At what pressure does the minimum direct gap of ZnH6C2 (P2_1/c) come to 4.685 eV, within a tolerance of 0.008 eV? This is settled by calculations at the SCAN+rVV10 level in VASP. All structures had been relaxed beforehand at the r2SCAN+D3(BJ) level. Calculations are, however, available only at 0, 0.5, 1 and 2 GPa, so the answer must be drawn from these settings alone.

The calculation at 0.5 GPa returns 4.807 eV. The result lies above the target, but one run cannot indicate the direction to move. A second run at 1 GPa gives 4.773 eV. A straight line through the last two runs reaches the target at about 2.29 GPa. The nearest available setting is 2 GPa, which gives 4.684 eV. The result lies within the tolerance, so no further runs are needed.